Among 12 crystals that contain copper, a crystal with a density of states near the Fermi level of 0.27 states/eV per atom ± 0.01 states/eV per atom is sought. Candidates are calculated one by one with AM05 in VASP 6.6.1. Lattice parameters and atomic positions come from an earlier relaxation with r2SCAN. The mean atomic mass of each candidate is already known:

```json
[
  {"candidate": "NiCuAu2Sn4 (C2/m)", "mean atomic mass (u)": 123.9},
  {"candidate": "NiCuAg2Sn4 (C2/m)", "mean atomic mass (u)": 101.6},
  {"candidate": "Cu2GeSe3 (Imm2)", "mean atomic mass (u)": 72.8},
  {"candidate": "CoCu4 (R-3m)", "mean atomic mass (u)": 62.6},
  {"candidate": "Cu3Ir (Cmmm)", "mean atomic mass (u)": 95.7},
  {"candidate": "Cu4Pt (R-3m)", "mean atomic mass (u)": 89.9},
  {"candidate": "CuAg (P3m1)", "mean atomic mass (u)": 85.7},
  {"candidate": "Cu2AgSn (Amm2)", "mean atomic mass (u)": 88.4},
  {"candidate": "CuSbS2 (R3m)", "mean atomic mass (u)": 62.4},
  {"candidate": "Ti2AlCu (P2_1/m)", "mean atomic mass (u)": 46.6},
  {"candidate": "Cu2AuSn (Amm2)", "mean atomic mass (u)": 110.7},
  {"candidate": "CuF (I4/mmm)", "mean atomic mass (u)": 41.3}
]
```

In earlier results for crystals that contain copper, mean atomic mass and density of states near the Fermi level mostly move in opposite directions, with a higher mean atomic mass corresponding to a lower density of states near the Fermi level. Candidates are chosen accordingly. The first candidate is NiCuAg2Sn4. Its density of states near the Fermi level comes out as 0.36 states/eV per atom. The result is too high. Cu2AuSn, with a higher mean atomic mass of 110.7 u, follows and gives 0.27 states/eV per atom. This meets the target within the tolerance, and the search among the crystals ends here.